Which pressure brings the lattice parameter a of AlGa3In2P6 (Cm) to 18.997 Å, within 0.040 Å? r2SCAN calculations in VASP give the answer. The only available settings are 0, 3, 6 and 9 GPa.

Starting at 0 GPa gives 19.741 Å. Pressure usually shortens the lattice parameters. With the current value too high, the next setting is 6 GPa, which yields 19.173 Å. A straight line through the two latest runs hits the target at about 7.9 GPa. At 9 GPa, the nearest available setting, the result is 18.989 Å. This is within tolerance of the target, so the search ends.